Here's the question. At what share of Pd replaced by Au does the lattice parameter c of PdPt4 (R-3m) reach 11.79 Å, within 0.01 Å? We answer it with PBE calculations in VASP 6.6.1. We can't pick any setting we like. We can run at 0, 33.3, 66.7 and 100 %, and only there.

First run: 0 %. Result: 11.58 Å. The first run used the extreme setting. Its value came out too low. That leaves one direction. We try 33.3 % and get 11.64 Å. We're closer, but not there yet. Keep going, to 66.7 %. That gives 11.73 Å. A linear estimate from the last two runs says about 89 %. Closest available is 100 %. It gives 11.79 Å. That is close enough to 11.79 Å. The search is done after four runs.

This table collects the runs we just went through, in order.

| share replaced (%) | c (Å) |
|---|---|
| 0 | 11.58 |
| 33.3 | 11.64 |
| 66.7 | 11.73 |
| 100 | 11.79 |